We want to find the biaxial strain in the (001) plane at which ScAl (CsCl type) has a volume per atom of 19.48 Å³, give or take 0.02 Å³. To do so, we run calculations with r2SCAN in VASP. It helps to keep in mind that the calculations cover just -2.4, -1.2, 0, +1.2 and +2.4 %, and nothing beyond these settings.

The search opens at 0 %, with a result of 19.17 Å³.

The value so far is too low. Since stretching a crystal usually gives it more volume, the next setting to try is +2.4 %, on the side this points to. It gives 19.48 Å³. The target of 19.48 Å³ has now been reached closely enough, and the search finishes after two runs.